To find the thickness of a film with (100) faces giving TiWO5 (Pmn2_1) a minimum direct gap of 2.338 eV (tolerance 0.050 eV), a series of PBE calculations was carried out in the unnamed plane-wave code. Runs can be carried out at 3.8, 5.7, 7.6 and 9.5 Å, and nowhere in between.

The first run, at 5.7 Å, gives 2.507 eV. This lies above the target. To establish the direction, a second run is carried out at 3.8 Å, which gives 2.698 eV. Reversing direction, the next run at 7.6 Å gives 2.365 eV. This lies within the tolerance, so the search ends here.